**The volume per atom of In2AgAu (P3m1) as a function of pressure, and where it meets the target**

At what pressure does the volume per atom of In2AgAu (P3m1) come to 19.70 Å³, within 0.03 Å³? Calculations with PBEsol in VASP 6.6.1 will settle this. The calculations are limited to a fixed set of settings, namely 1, 2, 3 and 4 GPa, and no values in between are available.

At 4 GPa, the starting point, the result is 19.48 Å³. The value so far is too low. Since pressure lowers the volume per atom, the next setting should lie on the side this indicates, and so we take 3 GPa, which gives 19.69 Å³. The result is close enough to the target of 19.70 Å³, and no further runs are needed.